# Screening of crystals of three elements by minimum direct gap

Target: minimum direct gap of 2.549 eV, within 0.100 eV, among 13 crystals of three elements. Method HSE06, program unnamed, one candidate per run. Prior to these calculations, all structures had been relaxed with PBEsol.

Candidates and their mean atomic masses, known in advance:

\begin{tabular}{lr}
\hline
candidate & mean atomic mass (u) \\
\hline
ZrSiC2 (P6\_3mc) & 36 \\
Y2ReO5 (P4/n) & 56 \\
GaInN2 (P-3m1) & 53 \\
CeTeO (half-Heusler) & 95 \\
InCuO2 (P6\_3/mmc) & 53 \\
AlIn3N4 (R3m) & 53 \\
SnSiO4 (P-3m1) & 35 \\
GaInO3 (P6\_3/mmc) & 47 \\
In3BN4 (Pm) & 51 \\
ScAlN2 (Pna2\_1) & 25 \\
SrCaH4 (Pmn2\_1) & 22 \\
YAlO3 (R32) & 33 \\
GeSnO4 (Pmmm) & 43 \\
\hline
\end{tabular}

Previous results show that, for crystals of three elements, the mean atomic masses and minimum direct gaps mostly move in opposite directions: a higher mean atomic mass goes with a smaller minimum direct gap. The choice was made accordingly.

ScAlN2 is calculated first: 3.852 eV.

To bring the value down, GeSnO4 is calculated (mean atomic mass 43 u, higher): 2.546 eV.

This crystal is the one sought, and the search ends here.